Matching a target effective hole mass within a set of crystals that contain sodium

Search among 16 crystals that contain sodium for an effective hole mass of 1.296 mₑ, within 0.040 mₑ. Method: PBEsol in VASP 6.6.1, one candidate per run. Minimum direct gap from earlier calculations, by candidate:

\begin{tabular}{lr}
\hline
candidate & minimum direct gap (eV) \\
\hline
NaLiHf4Bi2O12 (Pm) & 3.61 \\
Na3P (P6\_3/mmc) & 0.44 \\
Na2GeS3 (Cmc2\_1) & 2.47 \\
Na2Mg2SbP (P4mm) & 0.82 \\
NaScSn2O6 (P4/mmm) & 2.31 \\
NaLi2LaP2 (P-3m1) & 1.06 \\
Cs2NaI3 (P-3m1) & 3.57 \\
NaLiB2C2 (P-6m2) & 0.95 \\
NaLaZr2O6 (I-42m) & 3.78 \\
Na2CdSiS4 (I-42m) & 2.41 \\
Na4ZnAsP (R3m) & 0.82 \\
CsNa2P (Heusler) & 0.95 \\
NaSrP (P4/nmm) & 0.30 \\
Na2Zn2CS (P4mm) & 0.98 \\
NaLiCu2S2 (Immm) & 1.63 \\
NaScZn4N4 (P2/m) & 0.87 \\
\hline
\end{tabular}

The choice relies on earlier results for crystals that contain sodium: where the minimum direct gap is larger, the effective hole mass is mostly larger.

NaLiB2C2 is calculated first: 0.589 mₑ. The value is too low. Na2GeS3, with a larger minimum direct gap of 2.47 eV, comes next and gives 1.299 mₑ. This crystal satisfies the search for 1.296 mₑ. Total: two runs.